For HfTiPb2O6 (I4mm), the goal is an electronic permittivity of 6.229 within 0.010, and r2SCAN calculations in the unnamed plane-wave code are used to find the pressure that achieves it. Only the settings 0, 2.5, 5 and 7.5 GPa were available for the calculations, and any answer must be drawn from them.

We begin at 0 GPa, which yields 6.051.
With the first run at a limit of the range and its value too low, the search could move in one direction only. It turned next to 5 GPa, and the result was 6.233.
At 5 GPa, the value of 6.233 satisfies the target of 6.229, which completes the search in two runs.